Finding a crystal with a chosen maximum atomic spin moment among crystals of space group P-4m2

Which of 9 crystals of space group P-4m2 has a maximum atomic spin moment of 3.048 μB, within 0.100 μB? We calculate the maximum atomic spin moment with PBEsol in the unnamed plane-wave code, one candidate after another.

The following table shows the volume per atom of each candidate, taken from earlier calculations.

| candidate | volume per atom (Å³) |
|---|---|
| MnCdTe2 | 32.1 |
| RbAlCuN2 | 16.5 |
| Cd2Co3Cu3N2 | 11.3 |
| Gd2MnCoPb2 | 22.6 |
| MnTlCuN2 | 15.5 |
| La2MnCoPb2 | 24.9 |
| Fe4Ni7Pt5 | 12.3 |
| Mn3AgN | 11.5 |
| V2AgSb3 | 19.1 |

Among crystals of space group P-4m2, a larger volume per atom mostly goes with a larger maximum atomic spin moment, according to earlier results. The search uses this to pick the next candidate.

1. The search starts at Mn3AgN, whose maximum atomic spin moment is 2.498 μB.
2. We continue with Fe4Ni7Pt5, whose volume per atom is larger at 12.3 Å³, because the last result is too low. This yields 3.027 μB.

With this value within the tolerance, the search has found its crystal after two runs.